The target here is a volume per atom of 14.96 Å³ for Ti6Nb2Si7Ge (Pmmm), accepted within 0.03 Å³. Runs at different values of the pressure are calculated with PET-MAD-S 1.6 in UPET until one meets it. No run can be made at settings other than 0, 2, 4 and 6 GPa.

The search starts at 2 GPa, where the result is 14.74 Å³. Because pressure lowers the volume per atom, and the value so far is too low, the workflow moves to 0 GPa. This run gives 14.97 Å³.

This result is within the tolerance, so the search ends here. From an interpolation between the calculated runs, the value of exactly 14.96 Å³ corresponds to about 0.09 GPa.